## Screening crystals of space group Pmmm that contain palladium for Debye temperature

This entry seeks, among 14 crystals of space group Pmmm that contain palladium, one with a Debye temperature of 376.4 K, within 5.0 K. The Debye temperature is calculated for one candidate at a time with PET-OMat-S in UPET.

Below, the volume per atom of each candidate is given as found in earlier calculations.

| candidate | volume per atom (Å³) |
|---|---|
| CuPd3 | 14.53 |
| FePd3 | 14.65 |
| MnFe2Ni5Pd4 | 12.83 |
| FePd2Pt | 14.16 |
| Mn2PdPt | 15.10 |
| MnCuPd2 | 14.29 |
| FeCoCuPd | 12.62 |
| MnCoPdPt | 13.84 |
| MnPd2Ru | 14.65 |
| CoNiPdRu | 12.83 |
| Ti2V2PdSi3 | 13.90 |
| Fe2Ni4PdPt | 12.36 |
| CoCuPdPt | 13.62 |
| FePdPt2 | 14.22 |

Earlier results for crystals of space group Pmmm that contain palladium show that those with a larger volume per atom mostly have a lower Debye temperature. This guides the choice among the candidates.

FePd3 comes first. Its Debye temperature is 308.6 K. Since the result falls short of the target, CoCuPdPt follows, its volume per atom being smaller at 13.62 Å³. The result is 305.5 K. The rule of thumb fails for CoCuPdPt, whose result moved away from the target. The search continues with this in mind, as volume per atom is not all that matters. With the result too low, Fe2Ni4PdPt is chosen for its smaller volume per atom of 12.36 Å³. It returns 395.7 K. The last two points, taken on a straight line, suggest a volume per atom of about 12.63 Å³. The best remaining match is FeCoCuPd, with 12.62 Å³, and its result is 378.5 K. This is the crystal the search was looking for, found after four runs.